At what strain along [001] under uniaxial stress does the volume per atom of NaSn3 (Cu3Au type) come to 26.64 Å³, within 0.02 Å³? To find out, calculations were run with MACE-MPA-0 in MACE 0.3.16. Calculations are available only at the settings -2.4, -1.2, 0, +1.2 and +2.4 %.

The search begins at +2.4 %, where the result is 26.74 Å³. At this stage the value was too high. It is known that stretching a crystal usually gives it more volume. The search therefore turned to 0 %, and the result was 26.58 Å³. A linear estimate from the last two results places the target near +0.9 %. The closest setting that can be used is +1.2 %, and it yields 26.65 Å³. The result falls within the tolerance, which ends the search after three runs.

All of the runs described so far are collected in the following table in the order in which they were made.

| strain (%) | volume per atom (Å³) |
|---|---|
| 2.4 | 26.74 |
| 0 | 26.58 |
| 1.2 | 26.65 |